Task: find the pressure at which the lattice parameter c of Zr3NbO8 (P-4m2) reaches 10.16 Å within 0.01 Å, using PBEsol calculations in VASP 6.6.1. The calculations can be run at 0, 1.5, 3 and 4.5 GPa and at no other setting.

The run at 0 GPa comes out at 10.24 Å. So far the value is too high, and pressure usually shortens the lattice parameters. This points to 1.5 GPa, giving 10.20 Å.

The last two runs, joined by a straight line, point to about 3.0 GPa. At 3 GPa, the closest available, the result is 10.16 Å. This matches 10.16 Å within the tolerance. The search ends after three runs.